# Pt (fcc): finding the share of Pt replaced by Au that gives a chosen density

The task is to find the share of Pt replaced by Au that gives Pt (fcc) a density of 20.71 g/cm³, to within 0.08 g/cm³. The density is calculated with PET-OMAD-S in UPET. Only the settings 0, 37.5, 50 and 75 % can be computed.

Starting at 0 %, we obtain 21.60 g/cm³. With the first run at the edge of the range and its value too high, one side of the range is closed. The next run is at 50 %. Its value is 20.50 g/cm³. By a linear estimate, the target lies at about 40 %. The closest setting we can use is 37.5 %, which gives 20.75 g/cm³. This meets the target of 20.71 g/cm³ within the tolerance. The search stops after three runs.